**Screening of crystals of space group Pm-3m for a wanted density**

A density of 8.71 g/cm³, to within 0.40 g/cm³, is the aim of a search among 12 crystals of space group Pm-3m. Candidates are calculated one at a time with LDA in the unnamed code.

The mean atomic mass of each candidate is already known and is listed below.

| candidate | mean atomic mass (u) |
|---|---|
| Na3SbH | 38.3 |
| Bi | 209.0 |
| Mn | 54.9 |
| Ta | 180.9 |
| B | 10.8 |
| Na | 23.0 |
| Si | 28.1 |
| Ca | 40.1 |
| Mg | 24.3 |
| As | 74.9 |
| Se | 79.0 |
| Co | 58.9 |

Earlier results for crystals of space group Pm-3m show that a higher mean atomic mass mostly goes with a higher density. This is used to guide the choice.

For Mn, taken first, the density is found to be 8.23 g/cm³.

This is too low, so a crystal with a higher mean atomic mass is taken next: Co, with 58.9 u. It gives 8.53 g/cm³.

The crystal sought is thus found after two runs.